Using SevenNet-0 in SevenNet, we work through 12 crystals that contain indium, one at a time, in search of a formation energy of -0.4212 eV/atom within 0.0500 eV/atom. Previous calculations already determine the volume per atom for every candidate, which the table summarises.

| candidate | volume per atom (Å³) |
|---|---|
| InTe (rock salt) | 31.3 |
| In2Ag2Se3S (C2) | 28.1 |
| InNi2AgBi (P3m1) | 18.8 |
| Al3InSbAs3 (Ima2) | 26.5 |
| LaGaIn (P-6m2) | 26.9 |
| GaInSbP (P3m1) | 28.1 |
| AlIn2Sb3 (I-4m2) | 34.4 |
| Y2ScInN4 (Pmmm) | 13.7 |
| Sc6InN7 (C2/m) | 11.6 |
| Ga2InP3 (I-4m2) | 22.5 |
| InCuO2 (P6_3/mmc) | 14.2 |
| AlGaIn2Se6 (R3) | 24.2 |

For crystals that contain indium, earlier results link a larger volume per atom to a mostly higher formation energy, and the search relies on this link.

We begin with InTe, which gives -0.3100 eV/atom.

We continue with In2Ag2Se3S, whose volume per atom is smaller at 28.1 Å³, because the last result is too high. This yields -0.4309 eV/atom.

The result matches the target within the tolerance, which identifies this crystal as the one sought.